Here is our question. At which pressure does the lattice parameter a of Li2Cd2AsN (R3m) reach 3.97 Å, within 0.01 Å? We answer it with PBEsol calculations in VASP 6.6.1. Keep in mind that only a few settings are available. They are 0, 5, 10 and 15 GPa.

Our starting point is 0 GPa. There the calculation gives 4.13 Å. The current value is too high. Here the physics helps, since pressure usually shortens the lattice parameters. The next setting is therefore 5 GPa. It gives 4.04 Å. A linear estimate from the last two runs points to about 8.9 GPa. We cannot use that exact value. The closest setting is 10 GPa, and it gives 3.97 Å. The result is close enough to the target of 3.97 Å. We can stop the search now.

Every run we made so far appears in the table below. The runs are listed from first to last.

| pressure (GPa) | a (Å) |
|---|---|
| 0 | 4.13 |
| 5 | 4.04 |
| 10 | 3.97 |